**On the share of Ni replaced by Ti needed for a given density of states near the Fermi level in Al3NiPt (P3m1)**

For Al3NiPt (P3m1), the aim is a density of states near the Fermi level of 0.208 states/eV per atom, within 0.020 states/eV per atom, and the share of Ni replaced by Ti needed for it is sought through calculations with LAK in VASP 6.6.1. All structures had first been relaxed with r2SCAN. Runs could be performed at 0, 33.3, 66.7 and 100 % and at no other settings.

At 100 %, the first run yields 0.587 states/eV per atom.

With the first run placed at the extreme end of the range and its result too high, the search could only move in one direction. 33.3 % was therefore tried next, giving 0.379 states/eV per atom.

Further along, at 0 %, the value becomes 0.213 states/eV per atom, the previous step having been too short.

The result falls within the tolerance, which concluded the search.